The aim is to find the biaxial strain in its plane at which the film height of TiSeS (single layer) equals 2.899 Å to within 0.005 Å. Calculations were performed with LDA in VASP 6.6.1. The computed settings are restricted to 0, +1, +2 and +3 %.

At 0 %, the first calculation yields 2.967 Å. A value that is too high at the very end of the range leaves only the settings on one side to be tried, and the search accordingly moved to +1 %, where the result was 2.933 Å. A linear estimate based on the last two runs gives about +2.0 %. Of the available settings, +2 % is closest. It yields 2.901 Å. This meets the target within the tolerance, so the search terminates.